The target is a band gap of 1.71 eV, within 0.07 eV, and the candidates are 9 crystals of space group C2/m. Calculations with PBEsol in VASP are run for one of them at a time. Before choosing, we list the mean nearest-neighbour distance of each candidate, which earlier calculations have already provided.

| candidate | mean nearest-neighbour distance (Å) |
|---|---|
| Al3Cu2AgO6 | 1.89 |
| Ge5Sn2Se7 | 2.75 |
| Ca4AgAuO6 | 2.18 |
| Ni3Se4 | 2.39 |
| Nb2Mn2O7 | 1.90 |
| Zn2Si2GeO8 | 1.72 |
| ScAl2Ag3O6 | 1.98 |
| Zr2SiGeO8 | 1.87 |
| W2As3 | 2.52 |

We are guided by earlier results for crystals of space group C2/m, in which those with a larger mean nearest-neighbour distance mostly show a smaller band gap.

The first candidate is Zn2Si2GeO8, and its band gap comes out as 2.07 eV. That is too high, so we turn to a crystal with a larger mean nearest-neighbour distance: Al3Cu2AgO6, whose mean nearest-neighbour distance is 1.89 Å. It gives 1.73 eV. The search is complete after two runs, since this crystal meets the requirement.